For MgCl2 (CdI2 type), the biaxial strain in the (0001) plane giving a band gap of 7.98 eV, within 0.01 eV, was sought. The runs used G0W0@PBE in VASP. The geometries used here came from an earlier relaxation with r2SCAN+D3(BJ). Runs were available for 0, +0.5, +1 and +1.5 %, and only for these.

The first run, at 0 %, gave 8.13 eV.

The first run used a setting at one end of the range and gave a value that was too high. The search therefore moved to the only side left and tried +0.5 %, which gave 8.05 eV.

From the last two runs, a linear estimate placed the target near +0.94 %. Since +1 % was the closest available setting, it was used, giving 7.98 eV.

With this the target of 7.98 eV was met within the tolerance, and the search stopped.

The table below lists each run described above, in chronological order.

| strain (%) | band gap (eV) |
|---|---|
| 0 | 8.13 |
| 0.5 | 8.05 |
| 1 | 7.98 |